The search concerns 11 crystals that contain arsenic, and the goal is an elastic constant C11 of 146.98 GPa, within 3.00 GPa. With MACE-MPA-0+D3(BJ) in MACE, the candidates are calculated one at a time.

Values of the mean nearest-neighbour distance, known from earlier calculations, are available for all candidates and are gathered below.

<table>
<tr><th>candidate</th><th>structure</th><th>mean nearest-neighbour distance (Å)</th></tr>
<tr><td>AlAs</td><td>zinc blende</td><td>2.4544</td></tr>
<tr><td>Zn4Si3GeAs8</td><td>P-4</td><td>2.3957</td></tr>
<tr><td>Al7Sb3As4</td><td>R3m</td><td>2.5000</td></tr>
<tr><td>LaIn2AsO6</td><td>P-3m1</td><td>2.1791</td></tr>
<tr><td>Ga4SbAsP2</td><td>P-42m</td><td>2.4220</td></tr>
<tr><td>Ga3AsP2</td><td>I-4m2</td><td>2.3817</td></tr>
<tr><td>Al3AsP2</td><td>I-4m2</td><td>2.3754</td></tr>
<tr><td>In8As7P</td><td>I-42m</td><td>2.6224</td></tr>
<tr><td>In3AsP2</td><td>I-4m2</td><td>2.5792</td></tr>
<tr><td>Al2AsCNO</td><td>R-3m</td><td>1.9645</td></tr>
<tr><td>BeSnAs2</td><td>R3m</td><td>2.3729</td></tr>
</table>

Among crystals that contain arsenic, a larger mean nearest-neighbour distance has mostly gone together with a lower elastic constant C11 in earlier results, and the search makes use of this.

Calculated first, Al2AsCNO has an elastic constant C11 of 266.32 GPa.

Since the value exceeds the target, the search moves to Ga3AsP2, whose mean nearest-neighbour distance of 2.3817 Å is larger. Its result is 145.10 GPa.

This crystal is the one sought, and the search ends after two runs.